Which of 10 crystals of space group Pnnm has a formation energy of 0.174 eV/atom, within 0.030 eV/atom? To answer this, candidates are calculated one after another using PBE in SIESTA. The candidates and their volume per atom, as obtained in earlier calculations, are tabulated below.

```
candidate  volume per atom (Å³)
NiCuGe2                    15.1
RuSb2                      22.4
FeP2                       12.8
OsAs2                      17.8
FeAs2                      15.6
AgAs2                      23.3
OsSb2                      22.5
TaMoN2                     10.5
OsP2                       15.0
CuIrGe2                    16.4
```

The choice is guided by earlier results for crystals of space group Pnnm, in which a larger volume per atom usually accompanies a higher formation energy.

The first candidate is FeAs2, whose formation energy comes out at −0.152 eV/atom. Since the result is below the target, OsAs2 is chosen next for its larger volume per atom of 17.8 Å³. Its result is −0.104 eV/atom. This is too low, so a crystal with a larger volume per atom comes next: RuSb2, whose volume per atom is 22.4 Å³. It gives −0.146 eV/atom. The rule of thumb fails for RuSb2, whose result lies further from the target, so the volume per atom cannot be all that matters. The search continues from here. With the value below the target, a candidate with a larger volume per atom is needed, and AgAs2 (23.3 Å³) gives 0.179 eV/atom. With this the search is complete after four runs: this is the crystal required.